The exercise asked at which biaxial strain in the (010) plane the effective electron mass of W3MoSe8 (Pmm2) reached 0.58 mₑ, within 0.01 mₑ. Calculations with GFN1-xTB in tblite 0.8.0 were used to answer it. The available settings were -1.5, -0.75, 0 and +0.75 %, and no calculations were made between or beyond them.

Starting at 0 %, we found 0.68 mₑ. As the first value was too high and its trend unknown, a second run was made at -1.5 %, which gave 0.58 mₑ. This fell within the tolerance, so the search was complete after two runs.